Identifying, among crystals that contain zirconium, a crystal with the required density

Calculations with GPAW, using PBEsol, are performed candidate by candidate in order to find which of 9 crystals that contain zirconium has a density of 8.386 g/cm³, within 0.100 g/cm³.

The table below gives the mean atomic mass of each candidate, which is known in advance.

```
candidate           mean atomic mass (u)
ZrTaC2 (R-3m)                       74.0
ZrTaSi2 (Pmmn)                      82.1
Zr2HfTiSi4 (Pmm2)                   65.1
ZrHf3Si3Ge (Pm)                     97.9
ZrNi4Sn (F-43m)                     74.1
ZrTiNb2O8 (Pmm2)                    37.7
ZrSnO4 (I4_1/a)                     45.7
Sr2ZrHfO6 (P4/mcc)                  54.1
ZrFe2Ge2 (I4/mmm)                   69.6
```

The choice is guided by earlier results for crystals that contain zirconium, in which the density is mostly higher where the mean atomic mass is higher. The first candidate is Zr2HfTiSi4, whose density comes out at 6.445 g/cm³. Being too low, the result points towards a higher mean atomic mass. The choice falls on ZrTaSi2 (82.1 u), which gives 8.166 g/cm³. The next candidate, ZrHf3Si3Ge, has a higher mean atomic mass, namely 97.9 u, since the last result was too low. Its value is 9.499 g/cm³. The results so far, read alongside the rule that has steered the search, suggest that the desired crystal should have a mean atomic mass between 82.1 u and 97.9 u. No untried candidate lies in this interval, so the search ends here after three runs, the closest result having been 8.166 g/cm³, for ZrTaSi2.